Here we search among 8 crystals that contain selenium for one with a minimum direct gap of 0.5 eV, within 0.1 eV. Each candidate is calculated in turn with PBEsol in FLEUR. The crystal structures had been relaxed with r2SCAN+D3(BJ) before these calculations. The table below lists the known mean atomic mass of each candidate.

| candidate | mean atomic mass (u) |
|---|---|
| Bi2Se3 (R-3m) | 130.97 |
| HfPtSe2S2 (P3m1) | 99.27 |
| BiSbTeSe2 (R3m) | 123.26 |
| GaSe (P6_3/mmc) | 74.35 |
| Ga4In4Se7S (P3m1) | 82.69 |
| ScInSe3 (P3m1) | 79.34 |
| Mo2Se3S (P3m1) | 76.81 |
| In2TeSe (P-3m1) | 109.05 |

For crystals that contain selenium, earlier results suggest that the minimum direct gap is mostly smaller where the mean atomic mass is higher. We let this guide the search. Starting with Bi2Se3, we get 0.3 eV. Since this falls short, the next candidate should have a lower mean atomic mass. We take BiSbTeSe2, with 123.26 u, and get 0.4 eV. This crystal meets the target of 0.5 eV within the tolerance, which ends the search after two runs.